## The shear modulus of crystals of space group Cmm2: locating a target value

Calculations with PET-OMat-S in UPET 0.3.1 are used to search 12 crystals of space group Cmm2 for one with a shear modulus of 37.98 GPa, within 4.00 GPa. Only one candidate is calculated at a time. The table below lists the volume per atom of the candidates, taken from earlier calculations.

```
candidate     volume per atom (Å³)
Ni5Ir3                        12.3
NbCu3Te2S2                    22.7
TaNbAgMo3                     16.8
Hf2TiNbO8                     12.1
TaNbW2Si8                     14.2
NiCu3Se2S2                    19.7
Si5GeSn2                      24.2
VIr2RuO8                      10.8
HfTaNbVO8                     12.2
Cu2AuAsSe2S2                  21.8
TaNb2VO8                      12.1
TaIr2RuO8                     11.2
```

Earlier results for crystals of space group Cmm2 show a tendency for a larger volume per atom to go with a lower shear modulus, and this tendency guides the search.

The first candidate chosen is NiCu3Se2S2. Its shear modulus is calculated as 14.94 GPa. Since the result falls short of the target, the next candidate should have a smaller volume per atom. TaNbAgMo3 is chosen (16.8 Å³), and 36.83 GPa is obtained. The crystal sought has thus been found, after two runs.